# Identification of a crystal of prescribed effective hole mass among crystals that contain scandium

Which of 9 crystals that contain scandium has an effective hole mass of 2.4 mₑ, within 0.1 mₑ? The effective hole mass is calculated with PBEsol in VASP 6.6.1, one candidate at a time. Earlier calculations have given the minimum direct gap for every candidate. These values are collected below.

| candidate | structure | minimum direct gap (eV) |
|---|---|---|
| ScAlIn2N4 | I-4 | 1.90 |
| YSc2GaN4 | I-4m2 | 0.52 |
| Sc5Al3N8 | R-3m | 1.45 |
| ScGaB2N4 | P-42m | 2.49 |
| Y3ScGa2N6 | Cm | 1.74 |
| YSc3B4O12 | R32 | 4.77 |
| ScAl3O6 | P-3m1 | 4.20 |
| Sc2O3 | R3m | 3.56 |
| YSc2Ga3N6 | C2 | 1.72 |

For crystals that contain scandium, a larger effective hole mass has mostly been found together with a larger minimum direct gap in earlier results, and candidates are chosen on this basis. Starting with ScGaB2N4, the result is 1.2 mₑ. Since the result is too low, a larger minimum direct gap is required. The candidate ScAl3O6 (4.20 eV) gives 0.8 mₑ. Contrary to the rule of thumb, the result for ScAl3O6 moved away from the target. The minimum direct gap is therefore not a sufficient guide, and the search is continued. Since the result is too low, a larger minimum direct gap is required. The candidate YSc3B4O12 (4.77 eV) gives 2.4 mₑ. The crystal looked for is thus identified, its result matching the target of 2.4 mₑ.